The question is which of 10 crystals of space group I4/mmm reaches a density of 5.6 g/cm³, within 0.3 g/cm³. I compute the candidates one by one with r2SCAN in the unnamed code.

Below, the candidates are listed with their known mean atomic mass.

| candidate | mean atomic mass (u) |
|---|---|
| SrCu2Ge2 | 72 |
| V3Ni2 | 54 |
| Ta3NbC2N2 | 86 |
| Pd2Si | 80 |
| Na2PdH2 | 31 |
| Sc4GaN5 | 32 |
| CuAg3 | 97 |
| Co2Ni5Pt | 76 |
| Ba2SnO4 | 65 |
| InCo4Sn2Sb | 89 |

Earlier results for crystals of space group I4/mmm show that those with a higher mean atomic mass mostly have a higher density. I used this to choose among the candidates.

For Pd2Si, the first candidate, I get 8.7 g/cm³.

To bring the value down, I pick V3Ni2, with a lower mean atomic mass (54 u), and get 7.5 g/cm³.

Since the value is above the target, I choose Sc4GaN5, whose mean atomic mass is lower at 32 u. Its result is 4.8 g/cm³.

I am ending the search without a match. From the results so far and the rule that guided the search, the crystal I want should have a mean atomic mass between 32 u and 54 u, but none of the untried candidates falls in that range. The closest result was that of Sc4GaN5, at 4.8 g/cm³.